Target: a mean nearest-neighbour distance of 2.066 Å for RuMoN2 (P3m1), within 0.001 Å. Parameter: pressure. Method: PBEsol in the unnamed code. Permitted settings for the runs: 0, 5, 10, 15 and 20 GPa.

The search starts at 0 GPa, with a result of 2.072 Å.
Given that the present value is too high and that pressure usually brings the atoms closer together, the appropriate next setting is 10 GPa. It gives 2.060 Å.
A straight line through the last two points meets the target at about 5.0 GPa, so the next run is at 5 GPa, the nearest available setting. It gives 2.066 Å.
This is within the tolerance, and the search ends.